Search for a specified formation energy among crystals that contain zirconium

The objective is to find, among 14 crystals that contain zirconium, a crystal whose formation energy is −1.25 eV/atom within 0.05 eV/atom. Each candidate is calculated separately with PET-OMAD-S in UPET. Earlier calculations provide the volume per atom for each candidate. These values are given in the following table.

| candidate | structure | volume per atom (Å³) |
|---|---|---|
| Zr2AlN | P6_3/mmc | 16.07 |
| ZrPd2PtGe2 | P2/m | 16.03 |
| Zr3HfN4 | P-6m2 | 11.63 |
| Zr3CN | R3c | 14.54 |
| ZrTaSi2 | Pmc2_1 | 16.03 |
| Zr2NbN3 | P-3m1 | 11.34 |
| ZrHfSi4 | F222 | 16.01 |
| ZrWSi | Ima2 | 16.32 |
| ZrHfIn2 | P2_1/m | 22.09 |
| ZrHfRu2Sb2 | R3m | 20.36 |
| Zr2HfCN2 | C2/c | 11.95 |
| Zr2SiGe3N8 | Cm | 10.98 |
| Zr3TiNb2N6 | Pm | 10.96 |
| ZrHf3Ta2N6 | C2 | 11.06 |

Earlier results for crystals that contain zirconium show that those with a larger volume per atom mostly have a higher formation energy. This guides the choice of the next candidate.

1. Starting with ZrTaSi2, the calculation yields a formation energy of −0.77 eV/atom.
2. To lower the result, the next crystal has a smaller volume per atom: Zr2HfCN2, at 11.95 Å³. Its calculation gives −1.69 eV/atom.
3. Using a linear estimate from the last two results, the target corresponds to a volume per atom of about 13.90 Å³. Zr3CN is closest with 14.54 Å³, and its calculation yields −1.20 eV/atom.

The search is therefore complete, with this crystal as the result after three runs.